Which of 14 crystals that contain oxygen has a Young's modulus of 352 GPa, within 9 GPa? We calculate the Young's modulus one candidate at a time with PET-OMat-S in UPET.

The table below lists the volume per atom for every candidate, taken from earlier calculations.

```
candidate                  volume per atom (Å³)
CdCo2Sb2P6O24 (R-3)                        13.0
ScTiO3 (cubic perovskite)                  11.4
TiSnO4 (Cmmm)                              11.7
TiNbO4 (Pc)                                11.6
Re3MoO12 (Cmmm)                            13.7
SrMoGeO6 (P312)                            13.8
HfTi5O6 (P-6)                              10.9
VSi2BiO8 (I-4m2)                           11.4
TiTa2NbO8 (Imm2)                           11.8
WMoO6 (P-1)                                14.0
Y2TiCuO6 (P2_1/m)                          11.7
TiWO5 (Pmm2)                               13.6
Ba2Zr2Ge3O12 (R-3)                         12.8
WSiGe2O8 (C2)                              17.3
```

Earlier results for crystals that contain oxygen show that those with a larger volume per atom mostly have a lower Young's modulus, which guides our choice among them.

The first result, for TiWO5, is 179 GPa. Since the value falls short, we try HfTi5O6, whose volume per atom is smaller at 10.9 Å³. It gives 350 GPa. With 350 GPa, HfTi5O6 reaches the target of 352 GPa. The search took two runs.